### A target band gap among crystals that contain germanium

The question is which of 13 crystals that contain germanium has a band gap of 2.922 eV, within 0.100 eV. The band gap is calculated with PBE0@PBE in GPAW, one candidate at a time. Geometries were taken from a PBEsol relaxation done beforehand. The table below gives the known mean atomic mass of every candidate.

| candidate | structure | mean atomic mass (u) |
|---|---|---|
| Ge2SnO6 | C2 | 40.0 |
| Ge3SnO8 | C2 | 38.7 |
| SrAlGeH | P3m1 | 47.1 |
| SiGeO4 | P321 | 27.5 |
| Zn2SiGeN4 | Pc | 35.9 |
| Hf3Ge3N8 | Pm | 61.8 |
| SiGe3O8 | C2 | 31.2 |
| SiGeSn2O8 | Cmm2 | 38.8 |
| Zr2GeSnO8 | I-42m | 41.8 |
| GeSn3O8 | C2/m | 46.4 |
| SiGe3O8 | R-3 | 31.2 |
| GeSnO4 | P-42_1m | 42.6 |
| Na2MgGeO4 | C2/m | 25.9 |

The choice of candidate relies on earlier results for crystals that contain germanium. In those results, the band gap is mostly smaller where the mean atomic mass is higher.

The search starts with SrAlGeH. The result is 1.695 eV. This lies below the target. Next is Ge3SnO8, whose mean atomic mass is lower, at 38.7 u. Its result is 5.353 eV. A linear estimate from the last two results points to a mean atomic mass near 44.3 u. The closest remaining candidate is GeSnO4 (42.6 u). Its result is 3.537 eV. The last result is too high. A higher mean atomic mass should help, so GeSn3O8 (46.4 u) is calculated. It gives 3.421 eV. Result: none found. The mean atomic mass sought lies between 46.4 u and 47.1 u, judging by the search rule and the data gathered. Every candidate inside that window has already been tried. The best result belongs to GeSn3O8, at 3.421 eV.